Screening arsenic-doped crystals that contain sulfur by substitution energy

The task is to find which of 14 arsenic-doped crystals that contain sulfur has a substitution energy of 1.4 eV, within 0.1 eV. The substitution energy is calculated for one candidate at a time with PBEsol in VASP.

Earlier calculations give the change in volume per atom of each candidate, listed in the table below.

| candidate | crystal structure | defect | change in volume (%) |
|---|---|---|---|
| Al2CuS2O2 | Imma | As-doped, cell of 28 atoms | 1.140 |
| Zn6SeS5 | P3m1 | As-doped, cell of 36 atoms | 0.902 |
| Cd3Se2S | R3 | As-doped, cell of 24 atoms | 0.845 |
| Ga2TeSO | Imm2 | As-doped, cell of 30 atoms | −1.018 |
| Zn6TeSe3S2 | P3m1 | As-doped, cell of 36 atoms | −0.235 |
| ZnCd4Se2S3 | R3m | As-doped, cell of 30 atoms | 0.628 |
| RuS2 | Pa-3 | As-doped, cell of 24 atoms | 1.388 |
| PtSnS | P2_13 | As-doped, cell of 24 atoms | 0.804 |
| MgCdS2 | R3m | As-doped, cell of 28 atoms | 1.207 |
| NaLuS2 | R-3m | As-doped, cell of 28 atoms | 1.123 |
| ZnGaPS | R3m | As-doped, cell of 28 atoms | 0.828 |
| Zn3CdTeS3 | P3m1 | As-doped, cell of 32 atoms | −2.011 |
| Zn3SeS2 | C222_1 | As-doped, cell of 24 atoms | 1.073 |
| ZnHgTeS | Pmm2 | As-doped, cell of 32 atoms | −1.742 |

Earlier results for arsenic-doped crystals that contain sulfur show that those with a larger change in volume per atom mostly have a higher substitution energy. This guides which candidate to try next.

1. The first candidate is As-doped ZnCd4Se2S3, and its substitution energy comes out as 2.3 eV.
2. The target lies below this result, so the search continues with As-doped Ga2TeSO, which has a smaller change in volume per atom of −1.018 %. It yields 1.3 eV.

Since this matches 1.4 eV within the tolerance, the search ends with this crystal.